**Matching a target band gap within crystals of space group Pm-3m**

Among 11 crystals of space group Pm-3m, we look for a band gap of 1.59 eV, within 0.10 eV, and run LDA in GPAW on one candidate at a time. A relaxation with PBEsol precedes these calculations and fixes the structures.

We start from the mean atomic mass, which the table gives for each candidate.

| candidate | mean atomic mass (u) |
|---|---|
| Hf3TiN4 | 80 |
| K3NaF4 | 27 |
| Ca3PCl3 | 37 |
| Li8SO3 | 11 |
| Li8Te3O | 38 |
| Li8TeO3 | 19 |
| CoNi3Si8 | 38 |
| CoRu3Si8 | 49 |
| Cr3GaN | 48 |
| Li8S3O | 14 |
| Ta3WC4 | 97 |

Earlier work on crystals of space group Pm-3m shows the band gap mostly falling as the mean atomic mass rises, so candidates with a higher mean atomic mass are expected to have a smaller band gap. For CoRu3Si8, the first candidate, we obtain a band gap of 0.00 eV. The value falls short, so we move to K3NaF4, with a lower mean atomic mass of 27 u. It returns 5.51 eV. The result exceeds the target. We therefore pick Cr3GaN, whose mean atomic mass is higher at 48 u, and obtain 0.00 eV. Too low. The next candidate, Ca3PCl3, has a lower mean atomic mass (37 u) and yields 1.57 eV. This crystal is the one the search looks for, so it ends here.